Take Y2Sc2InN5 (I4mm). We change its biaxial strain in the (001) plane until the density is 5.81 g/cm³, within 0.01 g/cm³. The calculations are PBEsol, done in Quantum ESPRESSO. Nothing between the listed points is computed. The available settings are -2, -1, 0, +1 and +2 %.

At -1 %, the first run gives 5.94 g/cm³. Right now we are too high. From physics, stretching a crystal usually lowers its density. So the next run should use +1 %. That run gives 5.81 g/cm³. This is close enough to 5.81 g/cm³. We are done, after two runs.